We are looking for a crystal among 12 crystals that contain copper with a transverse speed of sound of 1.73 km/s, give or take 0.05 km/s. Each candidate is calculated in turn with PBEsol in the unnamed code. We already have the mean atomic mass for each candidate, so we list it here:

\begin{tabular}{lrr}
\hline
candidate & structure & mean atomic mass (u) \\
\hline
Cu4SiGeTe6 & Cm & 93 \\
GaIn2Cu3O6 & C2/m & 49 \\
NiCu2Ag & P4/mmm & 73 \\
ZrTaCu & I4mm & 112 \\
TiZnCu2Se2S2 & Fmm2 & 58 \\
CuSi2P3 & Imm2 & 35 \\
LiCu7O4 & C2/m & 43 \\
Cu2HgSiTeSeS2 & Cm & 78 \\
AlCuRu & I4mm & 64 \\
NiCu2Ag & P4mm & 73 \\
ScCu2N2Cl & P-6m2 & 39 \\
ScIn2Cu3O6 & C2/m & 47 \\
\hline
\end{tabular}

In earlier results for crystals that contain copper, the crystals with a lower transverse speed of sound were mostly the ones with a higher mean atomic mass, so we use the mean atomic mass to guide the search.

Starting with AlCuRu, we get 2.85 km/s. The result is above the target, so we move to a higher mean atomic mass and try Cu4SiGeTe6, at 93 u. It gives 2.01 km/s. Drawing a straight line through the last two points, the target should be near a mean atomic mass of 103 u. We take ZrTaCu (112 u), the nearest one left, and get 1.75 km/s. So this crystal matches within the tolerance, and the search stops here.